The aim is to find, among 8 crystals that contain iridium, a crystal whose degree of spin polarisation near the Fermi level is 33.5 % within 1.0 %. We calculate one candidate after another, using PBEsol in FLEUR. The crystal structures had been relaxed with r2SCAN before these calculations. The table below lists the known mean atomic mass of each candidate.

\begin{tabular}{lrr}
\hline
candidate & structure & mean atomic mass (u) \\
\hline
Fe2IrSn & F-43m & 106 \\
AlCoCuIr & P3m1 & 85 \\
CoCuAgIr & P3m1 & 106 \\
Ga4CoIr3 & Im-3m & 114 \\
CoNiCuIr & P3m1 & 93 \\
CoCuRhIr & P3m1 & 104 \\
Al4CoPtIr2 & Cmmm & 93 \\
MnGa4Ir3 & Im-3m & 114 \\
\hline
\end{tabular}

For crystals that contain iridium, earlier results suggest that the degree of spin polarisation near the Fermi level is mostly higher where the mean atomic mass is higher. We let this guide the search. MnGa4Ir3 goes first, with a degree of spin polarisation near the Fermi level of 65.2 %. Too high, so we move to a lower mean atomic mass and try CoNiCuIr (93 u). Its result is 34.0 %. This crystal meets the target of 33.5 % within the tolerance, which ends the search after two runs.